Question: which of these 12 crystals of space group P2/m reaches a bulk modulus of 279.10 GPa, within 9.00 GPa? We answer it with PET-MAD-S 1.6 in UPET, one candidate per run. Earlier calculations provide one more number per candidate, the mean nearest-neighbour distance. See the table.

| candidate | mean nearest-neighbour distance (Å) |
|---|---|
| In3SbAs2 | 2.8672 |
| KSc2AgS4 | 2.6701 |
| ZrHfMo2N4 | 2.2208 |
| Y6ScGaN8 | 2.3556 |
| Y5InN6 | 2.4166 |
| CaZn2AsP | 2.5140 |
| AlCu2Ag3 | 2.7076 |
| Ta2NbWS8 | 2.4175 |
| Ti2NbMoN4 | 2.1229 |
| Na2LiSb3S6 | 2.6516 |
| Y2ScGaN4 | 2.2637 |
| TiTa2NbC4 | 2.2103 |

Earlier results for crystals of space group P2/m show a pattern. Those with a larger mean nearest-neighbour distance mostly have a lower bulk modulus. This guides our choice.

First we calculate In3SbAs2. Its bulk modulus is 58.95 GPa. The result is too low. Next comes a crystal with a smaller mean nearest-neighbour distance. We take Y2ScGaN4 (2.2637 Å) and get 170.92 GPa. This is too low. So we pick a crystal with a smaller mean nearest-neighbour distance: TiTa2NbC4, with 2.2103 Å. It gives 244.58 GPa. The result is too low, so we go to a smaller mean nearest-neighbour distance. The next candidate is Ti2NbMoN4 (mean nearest-neighbour distance 2.1229 Å). We get 280.55 GPa. This matches the target of 279.10 GPa. The search ends here.